Which of 8 crystals of space group P3m1 that contain phosphorus has a minimum optical phonon frequency of 47 cm⁻¹, within 2 cm⁻¹, was determined by calculating the minimum optical phonon frequency of the candidates one by one with PBEsol in VASP.

The mean nearest-neighbour distance of each candidate, as known from earlier calculations, is listed in the following table.

```
candidate  mean nearest-neighbour distance (Å)
Ga2PN                                    2.064
GaIn5SbP5                                2.526
ZnGeAsP                                  2.346
AlGaTlP3                                 2.394
Al2InAs2P                                2.457
B3AsP2                                   1.968
ZnSnAsP                                  2.450
ZnSiAsP                                  2.284
```

Candidates were selected with the help of earlier results for crystals of space group P3m1 that contain phosphorus, which show that a larger mean nearest-neighbour distance mostly coincides with a lower minimum optical phonon frequency. For B3AsP2, the first candidate, the minimum optical phonon frequency was calculated as 154 cm⁻¹. The value being above the target, the next candidate was GaIn5SbP5, which has a larger mean nearest-neighbour distance (2.526 Å). It gave 26 cm⁻¹. According to a linear estimate, the target corresponded to a mean nearest-neighbour distance of about 2.434 Å. The next candidate was ZnSnAsP (2.450 Å), which gave 50 cm⁻¹. A straight line through the last two results put the target at a mean nearest-neighbour distance of about 2.460 Å. Of the candidates left, Al2InAs2P came nearest, at 2.457 Å, and gave 47 cm⁻¹. This crystal is therefore the one that was sought, and the search was ended.